**A scan over the biaxial strain in the (11-20) plane to reach a wanted mean nearest-neighbour distance for AuSn (NiAs type)**

The question here is at which biaxial strain in the (11-20) plane the mean nearest-neighbour distance of AuSn (NiAs type) reaches 2.87 Å, within 0.01 Å. We answer it with PBEsol calculations in GPAW 26.7.0. Runs can be done at 0, +1, +2 and +3 %, but not at any setting in between or beyond.

At 0 %, the first result is 2.82 Å. Physics helps here: stretching a crystal usually moves its atoms apart. As the current value is too low, we move to +1 %. The result is 2.84 Å.

Still short of the target in the same direction, we continue to +2 %, which gives 2.85 Å. The change helped, just not enough, so we push on to +3 %. The result there is 2.87 Å. That falls close enough to 2.87 Å, and the search is done.